Calculations with rev-vdW-DF2 in Quantum ESPRESSO 7.5 are used to track down the pressure at which the band gap of W2Mo2SeS7 (P3m1) comes to 0.677 eV, allowing a margin of 0.007 eV. Runs are available at 0, 0.5, 1, 1.5 and 2 GPa and at no other settings.

Starting at 0 GPa, the calculation returns 0.787 eV. The search began at the edge of the range, where the result turned out too high. That narrowed the options to settings on one side only, and the following run, with 1 GPa, gives 0.710 eV. A straight line through the last two runs reaches the target at about 1.43 GPa. The nearest available setting is 1.5 GPa, which gives 0.678 eV. The result sits close enough to the target to count as a hit, and the search finishes after three runs.

For reference, all of these runs are collected here in the sequence in which they were made.

```
pressure (GPa)  band gap (eV)
0                       0.787
1                       0.710
1.5                     0.678
```